Using PBEsol in Quantum ESPRESSO 7.5, I searched for the pressure at which the calculated bulk modulus of LiH (rock salt) equals 67.3 GPa to within 3.0 GPa. Calculations can be carried out only at the following settings: 0, 5, 10 and 20 GPa.

I began at 0 GPa and obtained 37.0 GPa. My first run, at an end of the range of settings, fell short of the target. With every remaining setting on one side of it, I continued with 10 GPa and obtained 68.0 GPa. This is close enough to 67.3 GPa to fall within the tolerance, so no further runs were needed.